The aim was to identify the strain along [010] under uniaxial stress at which ZrTiSi4 (Amm2) has a mean nearest-neighbour distance of 2.5318 Å, within 0.0006 Å. To this end, PBEsol calculations were carried out with CP2K 2026.2. Only the settings -1, -0.5, 0, +0.5 and +1 % could be sampled in the calculations.

A value of 2.5362 Å resulted from the initial run at 0 %.

The value obtained so far was too high. Since stretching a crystal usually moves its atoms apart, the search moved to -1 %, which gave 2.5305 Å.

As the results at -1 % and 0 % enclose the target, the next calculation was carried out at -0.5 %, which gave 2.5333 Å.

The search ends without a suitable setting. The target of 2.5318 Å lies between the results for the neighbouring settings -1 % and -0.5 %, but neither of them is within the tolerance. The closest result, 2.5305 Å, is obtained with -1 %. Linear interpolation between the two results places the target at approximately -0.77 %.